# Matching a target volume per atom in Al3CoNi (R3m) by varying the biaxial strain in the (0001) plane

We want to find the biaxial strain in the (0001) plane at which Al3CoNi (R3m) has a volume per atom of 13.15 Å³, allowing a tolerance of 0.02 Å³. The calculations use PBEsol in VASP. We were able to run the calculations at -3, -2, -1 and 0 %, and at no other settings.

Starting at 0 %, we obtain 13.27 Å³. Because stretching a crystal usually gives it more volume, a result that is too high tells us which side of the range to try next. We therefore choose −2 % and obtain 13.04 Å³. From a straight line through the latest two values, the target falls at roughly −1.0 %. Running the nearest setting, −1 %, gives 13.15 Å³. Since this matches the target of 13.15 Å³ within the tolerance, no further runs are needed.